### Finding the pressure that gives Re2Mo2SeS7 (P3m1) the wanted lattice parameter a

Our goal here: a lattice parameter a of 3.248 Å for Re2Mo2SeS7 (P3m1), within 0.001 Å, by choosing the right pressure. All runs are done with rVV10 in the unnamed code. The available settings are 0, 0.5, 1 and 1.5 GPa. Nothing in between can be computed.

At 0 GPa, our first calculation gives 3.258 Å. The result so far is too high. Since pressure usually shortens the lattice parameters, the next run uses 1 GPa, which gives 3.244 Å. A straight line through the last two runs reaches the target at about 0.71 GPa. The nearest setting available is 0.5 GPa, which gives 3.251 Å. Between 0.5 GPa and 1 GPa there is no further setting to try, and neither of them lands within the tolerance of the target. Of the two, 0.5 GPa comes closest with 3.251 Å. If we draw a straight line between the results, 3.248 Å is reached at about 0.71 GPa.